**Selecting among crystals of space group Cmmm by their maximum zone-centre phonon frequency without LO shift**

Among 15 crystals of space group Cmmm, we look for one with a maximum zone-centre phonon frequency without LO shift of 836 cm⁻¹, within 20 cm⁻¹, calculating the maximum zone-centre phonon frequency without LO shift with CHGNet 0.3.0 in the chgnet package for one candidate at a time. The following table collects the bulk modulus for each candidate, as obtained in earlier calculations.

```
candidate,bulk modulus (GPa)
NbGaSe2O2,83
CoNiF4,68
TaSbO4,160
GeSnO4,180
HfTi2NbO8,181
TaSO,153
TaW2O8,237
SnSiO4,213
NbW2O8,241
HfTi2TaO8,180
HfSnO4,172
W2SnO8,236
TaRuO4,185
Re2MoO9,142
MgCoF4,68
```

Earlier work on crystals of space group Cmmm shows that their bulk modulus and maximum zone-centre phonon frequency without LO shift mostly rise together: a higher bulk modulus tends to mean a higher maximum zone-centre phonon frequency without LO shift. This informs our choice.

The first candidate is Re2MoO9, with a maximum zone-centre phonon frequency without LO shift of 727 cm⁻¹. Being below the target, this calls for a candidate with a higher bulk modulus. HfTi2NbO8, at 181 GPa, gives 644 cm⁻¹. The rule of thumb fails for HfTi2NbO8, whose result moved away from the target. The bulk modulus is clearly not all that counts, but we keep going. To bring the result up, we pick a crystal with a higher bulk modulus, namely NbW2O8 (241 GPa), and obtain 841 cm⁻¹. The search ends with NbW2O8, which gives 841 cm⁻¹ and so meets the target after three runs.